Strain along [100] under uniaxial stress needed for a given uniaxial stress in TaVCN (Pmm2)

At what strain along [100] under uniaxial stress is the uniaxial stress of TaVCN (Pmm2) equal to 7.280 GPa, within 1.000 GPa? PBE calculations in the unnamed plane-wave code give the answer. The search is limited to -1.5, -0.75, +0.75 and +1.5 %, as runs at other settings are not possible.

A run at +0.75 % yields 5.415 GPa. The current value is too low. It is known that more stretching needs more tensile stress. This points to +1.5 %, and the run there gives 10.699 GPa. No setting meets the target. +0.75 % and +1.5 % are neighbours, and the target lies between their results, but neither is within the tolerance. The closest is +0.75 %, with 5.415 GPa. A straight line between the two results reaches 7.280 GPa at about +1.01 %.